**Search among crystals of three elements for a target effective electron mass**

This search looked for an effective electron mass of 0.47 mₑ, within 0.04 mₑ, among 17 crystals of three elements. The effective electron mass was computed candidate by candidate with LDA in Quantum ESPRESSO. Before these calculations, the structures were relaxed with PBEsol. For reference, the candidates' minimum direct gaps from earlier calculations were as follows.

| candidate | structure | minimum direct gap (eV) |
|---|---|---|
| Au2GeS3 | Fdd2 | 0.71 |
| Mg2GeO4 | spinel | 3.23 |
| Al4AsP3 | P-4m2 | 1.37 |
| GaBN2 | P3m1 | 3.40 |
| Be5CdSe6 | P3m1 | 1.34 |
| MgGeO3 | Pnma | 3.09 |
| ZrHf3O8 | Cm | 4.45 |
| Hf2SiN4 | Cc | 2.38 |
| Zn2SiO4 | I-42d | 2.81 |
| LiAlO2 | P4_12_12 | 4.63 |
| AlIn3N4 | P-43m | 0.59 |
| YAlO3 | cubic perovskite | 3.42 |
| YNbO4 | P2/c | 3.71 |
| TiSiC2 | P6_3mc | 0.97 |
| Li4NCl | R-3m | 1.93 |
| BeSO4 | I-4 | 7.06 |
| Si5PbN8 | Pm | 1.64 |

Earlier results for crystals of three elements showed that those with a larger minimum direct gap mostly had a larger effective electron mass. This trend guided the choice of candidates.

The search began with Mg2GeO4, which gave 0.33 mₑ. Too low. A larger minimum direct gap was sought, and YNbO4, at 3.71 eV, gave 1.90 mₑ. Linear estimate of the minimum direct gap at the target: about 3.27 eV. Nearest remaining candidate: GaBN2 (3.40 eV). Result: 0.40 mₑ. Since the value fell short of the target, YAlO3 was chosen for its larger minimum direct gap of 3.42 eV. Its result was 0.45 mₑ. With this result inside the tolerance, the crystal was identified and no further candidates were examined. The search used four runs.